**A target maximum zone-centre phonon frequency without LO shift among crystals that contain calcium**

Target: a maximum zone-centre phonon frequency without LO shift of 397.8 cm⁻¹, within 20.0 cm⁻¹, among 10 crystals that contain calcium. Candidates were calculated one by one with WC in SIESTA 5.4.2. Previous calculations provide the volume per atom for every candidate, listed below.

| candidate | structure | volume per atom (Å³) |
|---|---|---|
| CaLiGa | P-6m2 | 22.4 |
| Ca2SO | Pmma | 18.0 |
| CaMgAsI | Pmm2 | 35.7 |
| CaSnO3 | cubic perovskite | 13.3 |
| CaZn3O4 | Amm2 | 13.4 |
| CaAl2C2 | P2/m | 14.6 |
| CaIn3 | Cu3Au type | 25.2 |
| CaCd2S3 | Cmmm | 23.7 |
| SrCaPBr | P4/mmm | 27.7 |
| CaF2 | fluorite | 13.4 |

Going by earlier results for crystals that contain calcium, candidates with a larger volume per atom should mostly have a lower maximum zone-centre phonon frequency without LO shift, so the choice is made on that basis.

1. The first candidate is CaSnO3, with a maximum zone-centre phonon frequency without LO shift of 753.8 cm⁻¹.
2. The result is above the target, so we moved to CaIn3, whose volume per atom is larger at 25.2 Å³. It gives 181.7 cm⁻¹.
3. From the last two runs, a linear estimate points to a volume per atom of about 20.7 Å³. CaLiGa, with 22.4 Å³, is closest among the rest and yields 357.1 cm⁻¹.
4. Too low. A smaller volume per atom should help, so CaAl2C2 (14.6 Å³) comes next, giving 872.9 cm⁻¹.
5. Above the target, hence a larger volume per atom: Ca2SO, with 18.0 Å³, gives 400.8 cm⁻¹.

This is the crystal sought, so the search ends here.